The question is which of 9 crystals that contain niobium reaches a mean nearest-neighbour distance of 2.222 Å, within 0.030 Å. I compute the candidates one by one with MACE-MPA-0 in MACE. The table gives the known mean atomic mass of each candidate.

\begin{tabular}{lrr}
\hline
candidate & structure & mean atomic mass (u) \\
\hline
HfTa4NbC2N4 & P3m1 & 90 \\
ScNbB2 & Pmn2\_1 & 40 \\
Ti5NbN6 & C2/m & 35 \\
TaNbRuW & F-43m & 140 \\
HfNbCo4Si4 & Cmmm & 62 \\
HfNb2Pb3O9 & Cmmm & 75 \\
Ti2NbMo3 & Cmmm & 79 \\
ScNb & P-6m2 & 69 \\
ZrTaNbO6 & P3m1 & 51 \\
\hline
\end{tabular}

For crystals that contain niobium, a higher mean atomic mass has mostly gone with a larger mean nearest-neighbour distance in earlier results, and this guided my choice.

My first calculation is for TaNbRuW and gives 2.770 Å.

That is too high, so I take a crystal with a lower mean atomic mass next: HfTa4NbC2N4, with 90 u. It gives 2.228 Å.

With this result, the search is complete. This is the crystal I was after.